Which of 8 crystals that contain lithium has a band gap of 0.4 eV, within 0.1 eV? Candidates are run in turn with PW91 in Elk 10.4.9. All structures were first relaxed with PBE and then used as input.

For guidance, the mean atomic mass of each candidate is known and tabulated here.

```
candidate      structure  mean atomic mass (u)
LiBeP             P4/nmm                    16
LiMgP             P4/nmm                    21
LiTi4CuAg2          P4mm                    60
KLi2AgF4             I-4                    30
BaLiAs             P-6m2                    73
LiMgBi      half-Heusler                    80
LiGaS2               R3m                    35
LiAgF2             I-42d                    38
```

Among crystals that contain lithium, a higher mean atomic mass has mostly gone with a smaller band gap in earlier results, and the search uses this to choose the next candidate. The search begins with LiMgP, for which the result is 1.6 eV. This is too high, so a crystal with a higher mean atomic mass is next: BaLiAs, with 73 u. It gives 0.6 eV. The last two results, joined by a straight line, point to a mean atomic mass of roughly 83 u. Next: LiMgBi (80 u), result 0.0 eV. Search stopped. Judging by the results and the rule that guided the search, the mean atomic mass of the wanted crystal should lie between 73 u and 80 u. None of the candidates left untried has a mean atomic mass in that range. The closest result came from BaLiAs, at 0.6 eV. In total, three runs were made.